### Setting the volume per atom of PbS (rock salt) through the choice of biaxial strain in the (001) plane

We seek the biaxial strain in the (001) plane at which the volume per atom of PbS (rock salt) reaches 26.77 Å³ within 0.07 Å³, using calculations with optB86b-vdW in VASP 6.6.1. The accessible settings are limited to -1.5, -0.75, 0, +0.75 and +1.5 %.

The calculation at 0 % comes first and gives 26.37 Å³. Because stretching a crystal usually gives it more volume, a value that is too low calls for +1.5 %. This gives 27.08 Å³.

A linear estimate from the last two runs puts the target at about +0.85 %. The nearest setting available is +0.75 %, which gives 26.73 Å³. The target of 26.77 Å³ is thus met within tolerance, after three runs.